To find the biaxial strain in the (001) plane that gives Ga2O3 (C2/m) a band gap of 2.91 eV (within 0.02 eV), I ran the unnamed code with r2SCAN at several settings. Keep in mind that the settings are limited to -2, -1, 0, +1 and +2 %.

I began with a run at 0 %. It came out at 3.02 eV. The value was too high. With one point I didn't know the direction, so I tried +1 %. That gave 2.90 eV. This lies within the tolerance of the target. The search took two runs. Between the runs, an interpolation puts exactly 2.91 eV near +0.92 %.